**Searching films with (0001) faces for a target surface energy**

Out of 11 films with (0001) faces, we want one whose surface energy comes to 0.824 J/m², with a tolerance of 0.100 J/m². The surface energy is computed with WC in SIESTA, one candidate after another.

For each candidate, the mean nearest-neighbour distance is known from previous calculations:

```
candidate,crystal structure,film,mean nearest-neighbour distance (Å)
Si3N4(0001),P6_3/m,5.8 Å,1.67
GeO2(0001),P3_121,5.6 Å,1.72
Pb(0001),hcp,11.7 Å,3.43
Ga2Se3(0001),R-3c,8.8 Å,2.58
Rh2O3(0001),R-3c,4.7 Å,1.95
Ag3Sn(0001),P6_3/mmc,9.5 Å,2.93
Li3Ag(0001),P6_3/mmc,7.0 Å,2.75
Ti2O3(0001),R-3c,9.3 Å,1.93
In2O3(0001),R-3c,7.3 Å,2.09
Fe3Ni2(0001),R-3m,8.1 Å,2.32
CoNi2(0001),P-3m1,18.0 Å,2.43
```

Among films with (0001) faces, a larger mean nearest-neighbour distance mostly goes with a lower surface energy, according to earlier results. That helps us decide which candidate to try. We start with Si3N4(0001), which gives 2.896 J/m². The value is above the target, so we go to a larger mean nearest-neighbour distance. Li3Ag(0001), with 2.75 Å, gives 0.797 J/m². This is the one we were looking for, found after two runs.